The task is to find, among 15 crystals that contain lithium, one whose maximum zone-centre phonon frequency without LO shift is 824.64 cm⁻¹, within 20.00 cm⁻¹. I calculate candidates one by one with MACE-MPA-0+D3(BJ) in MACE. We already have the bulk modulus for every candidate from earlier calculations. They are:

```json
[
  {"candidate": "Li2HfTeO6", "structure": "R3", "bulk modulus (GPa)": 127.8},
  {"candidate": "Li2MgO2", "structure": "P-3m1", "bulk modulus (GPa)": 115.9},
  {"candidate": "Li3TaNb2O9", "structure": "Cm", "bulk modulus (GPa)": 140.7},
  {"candidate": "LiInSe2", "structure": "P-4m2", "bulk modulus (GPa)": 37.8},
  {"candidate": "Li7Cu2N3", "structure": "R-3m", "bulk modulus (GPa)": 81.0},
  {"candidate": "LiScO2", "structure": "P4_12_12", "bulk modulus (GPa)": 70.7},
  {"candidate": "RbLiTa2O6", "structure": "Fm-3m", "bulk modulus (GPa)": 190.1},
  {"candidate": "LiTa2AgO6", "structure": "Cmmm", "bulk modulus (GPa)": 166.1},
  {"candidate": "LiLaSn2O6", "structure": "Fm-3m", "bulk modulus (GPa)": 161.5},
  {"candidate": "Li2NbSbO6", "structure": "R-3", "bulk modulus (GPa)": 141.6},
  {"candidate": "Li4I3Cl", "structure": "P3m1", "bulk modulus (GPa)": 15.5},
  {"candidate": "LiAuO", "structure": "I4/mmm", "bulk modulus (GPa)": 79.5},
  {"candidate": "Rb2LiFeF6", "structure": "P-3m1", "bulk modulus (GPa)": 24.4},
  {"candidate": "LiCoO2", "structure": "R-3m", "bulk modulus (GPa)": 174.4},
  {"candidate": "LiCl", "structure": "wurtzite", "bulk modulus (GPa)": 25.7}
]
```

Earlier results for crystals that contain lithium show that those with a higher bulk modulus mostly have a higher maximum zone-centre phonon frequency without LO shift, and I use that to guide the choice.

1. My first calculation is for LiTa2AgO6 and gives 882.46 cm⁻¹.
2. The value is too high. Next is Li2NbSbO6, with a lower bulk modulus of 141.6 GPa, and it gives 822.06 cm⁻¹.

That is within the tolerance, so this is the crystal the search was for.